Matching a target elastic constant C33 among crystals of space group R3m

Among 9 crystals of space group R3m, a crystal with an elastic constant C33 of 272.9 GPa, within 20.0 GPa, was sought. Candidates were calculated one after another with LDA in SIESTA 5.4.2.

The volume per atom of each candidate was known from earlier calculations and is listed in the table below.

| candidate | volume per atom (Å³) |
|---|---|
| ZrMoCN | 10.940 |
| ReSeS | 17.731 |
| GaInSe2 | 25.976 |
| AlSbP2 | 24.849 |
| Al2PN | 14.707 |
| B2PN | 8.600 |
| Hf2BrN2Cl | 16.741 |
| Al2SbAs | 25.539 |
| Zn2TeSe | 24.974 |

Since earlier results for crystals of space group R3m had mostly paired a larger volume per atom with a lower elastic constant C33, this relation was used to pick the next candidate.

1. Hf2BrN2Cl was calculated first and gave 52.1 GPa.
2. The value lay below the target. ZrMoCN, with a smaller volume per atom of 10.940 Å³, was calculated next and gave 493.4 GPa.
3. A linear estimate through the last two results suggested a volume per atom near 13.839 Å³. The nearest remaining candidate, Al2PN at 14.707 Å³, yielded 281.0 GPa.

This was the crystal that had been looked for, and the search ended.